Candidates are taken from 11 crystals of two elements and calculated one by one with GPAW 26.7.0 at the PBE0@PBE level, until one has a band gap within 0.1 eV of 3.6 eV. Crystal structures were relaxed with PBE+D3(BJ) before these calculations. The following table lists the known mean atomic mass of each candidate.

```
candidate         mean atomic mass (u)
GaS (R-3m)                       50.89
CdCl2 (fluorite)                 61.10
InSe (C2/m)                      96.90
As2Se3 (C2/m)                    77.35
Nb2O5 (P2_1/m)                   37.97
IO3 (P-1)                        43.72
Nb2O5 (C2/m)                     37.97
GaSe (P6_3mc)                    74.35
ZrS2 (CdI2 type)                 51.78
WS2 (R3m)                        82.65
As2Te3 (C2/m)                   106.53
```

In earlier results for crystals of two elements, mean atomic mass and band gap mostly move in opposite directions: a higher mean atomic mass means a smaller band gap. This informs which candidate is tried.

1. The first candidate is As2Te3. Its band gap is 1.0 eV.
2. The result falls short of the target. The next choice, CdCl2, has a lower mean atomic mass of 61.10 u and gives 3.6 eV.

The crystal sought has been found, after two runs.